The aim is to establish, by LDA calculations in VASP 6.6.1, the biaxial strain in its plane at which the minimum direct gap of ZrHfSeS3O2 (single layer) equals 1.041 eV to within 0.030 eV. Only the settings -2, -1, 0, +1 and +2 % are available for calculation.

Starting at 0 %, the value obtained is 1.173 eV. Too high, and the direction is not yet known, so a second point was taken at −2 %, giving 0.863 eV.

A straight line through the last two runs reaches the target at about −0.9 %. The nearest available setting is −1 %, which gives 1.024 eV. The value falls within tolerance, which concludes the search after three runs.